Among 14 films with (110) faces that contain selenium, we look for one with an electron affinity of 4.077 eV, within 0.090 eV. The electron affinity is calculated for one candidate at a time with PBE in VASP. The table below gives the band gap for each candidate, taken from earlier calculations.

```
candidate,crystal structure,film,band gap (eV)
Pb5Se3S2(110),C2/m,4.1 Å,0.763
Cd2TeSe(110),–,"9 Å, Se at the surface",1.112
GaCuSe2(110),I-42d,12.0 Å,0.784
Zn3Se2S(110),–,"12 Å, S at the surface",1.599
ZnBeSe2(110),I-42d,3.9 Å,3.095
HgCdSe2(110),Pmn2_1,11.4 Å,0.673
MgPb2Te2Se(110),I4mm,12.6 Å,0.580
GePbSe2(110),P4/mmm,6.0 Å,1.004
HgSe(110),zinc blende,6.6 Å,0.662
Y2Si2SeO6(110),–,"11 Å, Se at the surface",3.919
MgSe(110),rock salt,3.9 Å,1.755
BaSe(110),rock salt,18.9 Å,1.667
ZnSe(110),–,"12 Å, Se at the surface",1.647
CdSe(110),zinc blende,13.2 Å,1.111
```

The choice of candidates is guided by what earlier results show for films with (110) faces that contain selenium: a larger band gap usually comes with a smaller electron affinity.

First in line is CdSe(110), with a result of 4.594 eV. The result is above the target. Turning to a crystal with a larger band gap, we pick MgSe(110) (1.755 eV) and get 3.564 eV. A straight line through the last two results puts the target at a band gap of about 1.434 eV. Of the candidates left, Zn3Se2S(110) comes nearest (1.599 eV), and it gives 4.129 eV. This is close enough to the target of 4.077 eV, so this crystal is the one the search was looking for, found after three runs.